**Finding the strain along [11-20] under uniaxial stress that gives Rb2TeBr3Cl3 (R3m) a wanted mean nearest-neighbour distance**

We want the mean nearest-neighbour distance of Rb2TeBr3Cl3 (R3m) to be 2.8342 Å, within 0.0005 Å, and vary the strain along [11-20] under uniaxial stress to get there. The calculations use PBEsol in GPAW 26.7.0. Only the following settings can be run: 0, +1.5, +3 and +4.5 %.

The first run, at 0 %, gives 2.8436 Å.

Next run: +3 %, which gives 2.8401 Å. It was chosen because the first run used a setting at one end of the range and gave too high a value, so all remaining candidates lie on one side.

That moved toward the target without reaching it. Going further, to +4.5 %, gives 2.8340 Å.

Since this lies within the tolerance, the setting is accepted and the search ends.

For exactly 2.8342 Å, interpolation between the runs suggests a setting of about +4.45 %.